The target is an in-plane stress of −1.7 GPa ± 0.4 GPa for Si7C (P-43m). The biaxial strain in the (111) plane is varied and each setting is evaluated with PET-OMat-S in UPET 0.3.1. Calculations are available only at the following settings: -1.6, -0.8, +0.8 and +1.6 %.

Starting at +0.8 %, the calculation returns 1.8 GPa. The result so far is too high. Given that more stretching needs more tensile stress, −1.6 % is chosen next and yields −3.9 GPa. The linear estimate is −0.67 %. The nearest setting, −0.8 %, is calculated next and gives −1.9 GPa. This meets the target of −1.7 GPa within tolerance, and the search stops.